Among 11 crystals that contain sulfur, we look for one whose band gap is 1.9 eV, to within 0.1 eV. Each candidate is calculated in turn with WC, using GPAW. A word on the structures: they were relaxed with LDA before the calculations reported here.

The mean atomic mass is already known for all candidates. It is listed in the following table.

| candidate | structure | mean atomic mass (u) |
|---|---|---|
| CdHg3Pb2Se3S3 | P31m | 122 |
| Tl2SnBiAsS6 | P3 | 91 |
| MgS | P6_3mc | 28 |
| CdHgSeS | P3m1 | 106 |
| Cs4WSO6 | P3 | 70 |
| Cd2Hg2Te2SeS | Pmm2 | 124 |
| CdZnS2 | P-4m2 | 60 |
| BaS | rock salt | 85 |
| Cd2Hg3PbSe3S3 | P31m | 114 |
| Ba2TiNbS6 | P-3m1 | 61 |
| CdS | zinc blende | 72 |

In earlier results for crystals that contain sulfur, the crystals whose mean atomic mass is higher mostly have a band gap that is smaller. This trend guides the choice.

The first candidate is MgS, whose band gap comes out as 3.4 eV.

Since the value is too high, the next candidate is Cs4WSO6, with a higher mean atomic mass of 70 u. Its result is 2.3 eV.

The two latest results, taken on a straight line, point to a mean atomic mass of roughly 85 u. We choose BaS, whose mean atomic mass of 85 u is the nearest remaining, and obtain 1.9 eV.

This crystal satisfies the search, which ends here after three runs.